Among 10 crystals of space group Amm2, we look for one whose band gap equals 3.40 eV within 0.10 eV. Quantum ESPRESSO 7.5 calculates the band gap at the WC level for one candidate at a time. The structures are relaxed with PBE first and then used as they are. The mean atomic mass is known beforehand for each candidate:

```
candidate   mean atomic mass (u)
Au4SeS                    149.82
NaZr2BiO6                  51.04
ZrHf3N2                   109.12
CsLaZr2O6                  55.03
RbLaZr2O6                  50.28
Sc2ZrRu3P3                 64.14
BaCaZr2O6                  45.59
Zr3TiN2                    58.26
Nb2Co3Mo3                  81.31
Al4As3P                    45.46
```

The choice draws on earlier results for crystals of space group Amm2: where the mean atomic mass is higher, the band gap is mostly smaller.

We start with Sc2ZrRu3P3, which gives 0.00 eV. That is too low, so the next candidate has a lower mean atomic mass: BaCaZr2O6, at 45.59 u. It gives 3.35 eV. This crystal fits the target of 3.40 eV, and the search stops here.